Which of these 12 crystals that contain nickel reaches a mean nearest-neighbour distance of 2.545 Å, within 0.006 Å? Candidates are calculated singly with EAM in LAMMPS. For each candidate, the mean atomic mass is given:

| candidate | structure | mean atomic mass (u) |
|---|---|---|
| AlNi6Pt | P4/mmm | 72 |
| Fe2Co5Ni3 | P3m1 | 58 |
| CoNiCu2 | Cmmm | 61 |
| Ni3Pd2Pt3 | P4mm | 122 |
| CoNiPdPt | Cmmm | 105 |
| FeNi2Au | Pmma | 93 |
| Fe2NiPd | P4/mmm | 69 |
| NiPt2 | CdI2 type | 150 |
| NiAgW2 | Pmmm | 134 |
| AlNi3 | Cu3Au type | 51 |
| FeCoNiPd | P4mm | 70 |
| Ni2Pd2Pt3 | R3m | 131 |

Guide: in earlier results for crystals that contain nickel, the mean nearest-neighbour distance is mostly larger where the mean atomic mass is higher.

First, Ni3Pd2Pt3. Its mean nearest-neighbour distance comes out as 2.606 Å.

The result is above the target, so we move to a lower mean atomic mass and take FeNi2Au, at 93 u. Result: 2.541 Å.

This is the one looked for. It agrees with 2.545 Å within the tolerance.